Our question: which of 11 crystals of space group C2/m has a volume per atom of 13.752 Å³, within 0.600 Å³? We calculate the volume per atom for one candidate at a time, with PBEsol in GPAW 26.7.0. To guide the choice, we use the mean atomic mass. It is known for all candidates, as listed below.

| candidate | mean atomic mass (u) |
|---|---|
| TiAl6Ni | 33.6 |
| K4CuAgP2 | 48.7 |
| Mg3Bi2 | 98.2 |
| Tl2BiSbSe4 | 131.9 |
| NaMgGa8 | 60.5 |
| MnAl2B6 | 19.3 |
| HfTiSn2S8 | 60.0 |
| Ge7TeSe6 | 79.3 |
| AlCu | 45.3 |
| W4Mo3 | 146.2 |
| Si3Sn2 | 64.3 |

We can use a trend seen in crystals of space group C2/m. Those with a higher mean atomic mass mostly have a larger volume per atom.

We begin with Mg3Bi2. Its calculated volume per atom is 27.511 Å³.

Since the value exceeds the target, the next candidate should have a lower mean atomic mass. This is MnAl2B6, at 19.3 u, which yields 8.091 Å³.

Draw a straight line through the last two results. It puts the target at a mean atomic mass of about 42.3 u. Of the candidates left, AlCu comes nearest, at 45.3 u. It gives 13.717 Å³.

That is our crystal. In total we made three runs.